Selecting from crystals of three elements by bulk modulus

We search 11 crystals of three elements for a bulk modulus of 213.9 GPa, within 8.0 GPa, calculating one candidate at a time with LDA in VASP 6.6.1.

Earlier calculations provide the volume per atom for each of the candidates, which we collect in the table below.

```
candidate,structure,volume per atom (Å³)
VWSi2,Pmmm,13.23
LaY3Se4,Pm-3m,23.70
FeNi2Pt,Pmmm,11.60
TiTaCo6,P4/mmm,10.95
Co3NiSi2,P2_1/m,10.11
Na5Li3Te4,P-43m,27.12
BaTaO3,cubic perovskite,13.25
Ba2NCl,R-3m,25.83
CoOsSb4,P2/m,20.13
AlCuO2,R-3m,9.66
Cd2SeS,P4/mmm,20.48
```

Among crystals of three elements, a larger volume per atom has mostly gone together with a lower bulk modulus in earlier results. This trend, which we apply only within crystals of three elements, guides our choice. The first candidate is Co3NiSi2, whose bulk modulus comes out at 261.4 GPa. Since the result is above the target, we turn to a crystal with a larger volume per atom, namely VWSi2 (13.23 Å³). It gives 218.2 GPa. The search is thus finished after two runs, since this crystal is the one we set out to find.